The task is to find which of 10 crystals that contain tantalum has a maximum zone-centre phonon frequency without LO shift of 306 cm⁻¹, within 30 cm⁻¹. The maximum zone-centre phonon frequency without LO shift is calculated for one candidate at a time, with BEEF-vdW in VASP. The table below shows the mean nearest-neighbour distance for each candidate. These values come from earlier calculations.

```
candidate	structure	mean nearest-neighbour distance (Å)
TaCu2	P6/mmm	2.5362
TaCuRu2	Heusler	2.6684
ScTaSn2O6	Fm-3m	2.1880
TaPd	P4/mmm	2.8285
TaCo2Ru	P4/mmm	2.6433
TaAl3	I4/mmm	2.7271
TaRh	P4/mmm	2.8089
Ca2ScTaO6	Fm-3m	2.1667
TaPt	P4/mmm	2.8325
TiTaAlW	P4mm	2.7701
```

Earlier results for crystals that contain tantalum show a trend. Those with a larger mean nearest-neighbour distance mostly have a lower maximum zone-centre phonon frequency without LO shift. This guides the choice. The rule applies only to crystals that contain tantalum.

A first calculation for TaAl3 gives 352 cm⁻¹. This lies above the target. The search moves to a larger mean nearest-neighbour distance. The candidate is TiTaAlW (2.7701 Å), and it gives 307 cm⁻¹. This crystal is the one sought. The search ends.